A search over thickness of a film with (100) faces for a target density of states near the Fermi level of Hf3Ge2 (P4/mbm)

This section searches for the thickness of a film with (100) faces that brings the density of states near the Fermi level of Hf3Ge2 (P4/mbm) to 1.473 states/eV per atom, within 0.030 states/eV per atom. All runs use rVV10 in VASP. Before these calculations, we relax the crystal structures with PBEsol. Our runs are limited to the settings 3.5, 7.1, 10.6 and 14.2 Å.

We begin with a run at 14.2 Å, which gives 0.812 states/eV per atom. I start at one end of the range, and the result falls short. This leaves settings on one side only. With 10.6 Å, the value becomes 0.887 states/eV per atom. We keep the direction of the last step and go further, to 7.1 Å, where we get 1.088 states/eV per atom. The direction is right but the step is too small. At 3.5 Å, further along, the result is 1.466 states/eV per atom. This meets the target of 1.473 states/eV per atom within the tolerance, and the search finishes after four runs.